This memo tracks a search: for AlAg (R-3m), what share of Ag replaced by Ni brings the density of states near the Fermi level to 0.45 states/eV per atom within 0.01 states/eV per atom? Each run uses PBEsol in VASP 6.6.1. We did not relax the structures in this step. That had already been done with PBE. For this study, runs are limited to 0, 25, 50, 75 and 100 %, with nothing in between.

The first run, at 50 %, gives 0.40 states/eV per atom. Since the result is too low and a single run gives no direction, we add a run at 100 %, which gives 0.50 states/eV per atom. The straight line through the two most recent runs hits the target around 75 %. At 75 %, the nearest available setting, we get 0.44 states/eV per atom. That result is within the tolerance, which wraps up the search after three runs.